This search goes through 8 crystals of three elements one at a time, calculating the volume per atom with r2SCAN in the unnamed code, until one reaches 13.6 Å³ within 0.5 Å³. Each candidate's mean atomic mass is already on hand and is given in the table below.

```
candidate,structure,mean atomic mass (u)
Ti5V3O16,P1,27.0
ScGa2Ru,Heusler,71.4
Sc5GaN6,C2/m,31.5
LaLuS3,Pnma,82.0
Nb2CuRu,I4/mmm,87.6
Cu2GeS3,Cc,49.3
ZrTiSe4,P-4m2,75.8
ZrTi3O8,I-42m,30.2
```

As a guide: in earlier results for crystals of three elements, a higher mean atomic mass usually came with a larger volume per atom.

The first candidate is ZrTiSe4, and its volume per atom comes out as 22.8 Å³. Since that is too high, Sc5GaN6 is run next for its lower mean atomic mass (31.5 u). It gives 11.1 Å³. Since that is too low, Cu2GeS3 is run next for its higher mean atomic mass (49.3 u). It gives 18.3 Å³. Search ended with nothing in range. To reach 13.6 Å³, the crystal would need a mean atomic mass somewhere between 31.5 u and 49.3 u, judging by the results so far and the rule we have followed. No untried candidate falls there. Best result: 11.1 Å³, for Sc5GaN6.